**Finding the strain along [0001] under uniaxial stress that gives NbMoN2 (P-3m1) a desired Fermi velocity**

We want to find the strain along [0001] under uniaxial stress at which NbMoN2 (P-3m1) has a Fermi velocity of 5.94 ×10⁵ m/s, to within 0.01 ×10⁵ m/s, using r2SCAN calculations in VASP 6.6.1. These calculations start from structures previously relaxed with PBE. Calculations are available only at the following settings: 0, +1, +2 and +3 %.

A first calculation at 0 % yields 6.05 ×10⁵ m/s. Starting at the limit of the range, the first run gave too high a value. The remaining settings all lie on one side of it. Of these, +1 % comes next. Its run gives 6.04 ×10⁵ m/s. Continuing in the same direction to +2 % gives 6.01 ×10⁵ m/s, as the previous step had not gone far enough. Since the last step helped but fell short, we take a further step to +3 %, which gives 5.94 ×10⁵ m/s. That is close enough to the target of 5.94 ×10⁵ m/s, and the search stops.